Finding a crystal with a chosen maximum zone-centre phonon frequency without LO shift among crystals of three elements

There are 8 crystals of three elements to choose from. We look for one with a maximum zone-centre phonon frequency without LO shift of 369.70 cm⁻¹, within 20.00 cm⁻¹. The maximum zone-centre phonon frequency without LO shift is calculated with PET-OMat-S in UPET, one candidate at a time.

We start from known values. The table shows the bulk modulus of each candidate, taken from earlier calculations.

| candidate | structure | bulk modulus (GPa) |
|---|---|---|
| MnCo2Pd2 | R3m | 145 |
| CoPd5Ge3 | Amm2 | 152 |
| FeCoN2 | P-4m2 | 259 |
| NiIrGe2 | Pmc2_1 | 150 |
| TiCu4Mo | F-43m | 153 |
| CsNaAu2 | P4/mmm | 16 |
| La2GaIn | P4/mmm | 49 |
| Mg4OsN4 | P-43m | 128 |

Earlier data on crystals of three elements help here. In these, the maximum zone-centre phonon frequency without LO shift is mostly higher where the bulk modulus is higher. This tells us which candidate to try.

First comes MnCo2Pd2. The calculated maximum zone-centre phonon frequency without LO shift is 266.32 cm⁻¹. The last result is too low. We therefore try CoPd5Ge3, whose bulk modulus of 152 GPa is higher. This gives 259.70 cm⁻¹. Here the rule of thumb does not hold. The result for CoPd5Ge3 went the wrong way. The bulk modulus is not the only thing that counts. We try further candidates. We are below the target. Next is TiCu4Mo, with a higher bulk modulus of 153 GPa. Its result is 355.83 cm⁻¹. This crystal meets the tolerance. The search ends after three runs.